**Band gap of K2NbSbO6 (Pmm2) as a function of biaxial strain in the (100) plane**

For K2NbSbO6 (Pmm2), the band gap depends on biaxial strain in the (100) plane. Which value gives 3.390 eV, within 0.030 eV? PBE0@PBE calculations in GPAW 26.7.0 decide. Each crystal structure was first relaxed with PBEsol, then used in these calculations. Only a limited set of settings is available. It consists of -3, -2, -1 and 0 %.

At 0 %, the first run gives 3.057 eV.

Because the first run sat at the end of the range and came out too low, only one side can be searched. −2 % is tried next. It yields 3.410 eV.

This is within the tolerance. The search ends.